**Target in-plane stress for AlGa5As6 (Cm) and the biaxial strain in the (001) plane that gets there**

This search looks for the biaxial strain in the (001) plane giving AlGa5As6 (Cm) an in-plane stress of 1.21 GPa, with a tolerance of 0.20 GPa. Each run is a MACE-MPA-0+D3(BJ) calculation in MACE. For reference, the available settings are -1.5, -0.75, +0.75 and +1.5 %, and no others.

A first calculation at -1.5 % comes out at -2.50 GPa.

Current result too low. Physically, more stretching needs more tensile stress. That points towards +0.75 %, which returns 1.16 GPa.

That is near enough to 1.21 GPa. Search finished after two runs.